This example searches 13 crystals of three elements for an effective electron mass of 0.39 mₑ, within 0.04 mₑ. Using GPAW 26.7.0 with r2SCAN, we calculate the candidates one by one.

The following table shows the minimum direct gap of the candidates, as found in earlier calculations.

```
candidate  structure  minimum direct gap (eV)
NaAgCl2       P4/mmm                     3.92
Ti3SiC4        P-43m                     1.02
ZnSnO3          Pnma                     2.02
TlPbBr3         Pnma                     3.12
MgSnO3          P4mm                     2.04
HfPbN2        P4/nmm                     0.96
Mg3HgS4         P3m1                     1.77
Al2CdTe4         I-4                     2.21
NaBiF6           R-3                     4.01
Ca4PdO6         R-3c                     2.23
Ca2AuN       Heusler                     0.78
TaPO5           C2/c                     4.14
SrSnO3          Pnma                     2.65
```

Since earlier results for crystals of three elements show that a larger minimum direct gap mostly goes with a larger effective electron mass, we can use the minimum direct gap to guide the choice.

First we calculate TaPO5 and obtain 0.88 mₑ. This is above the target. A smaller minimum direct gap should help. SrSnO3 has a minimum direct gap of 2.65 eV, and its result is 0.36 mₑ. Since the result lies within the tolerance of the target, this is the crystal we were searching for.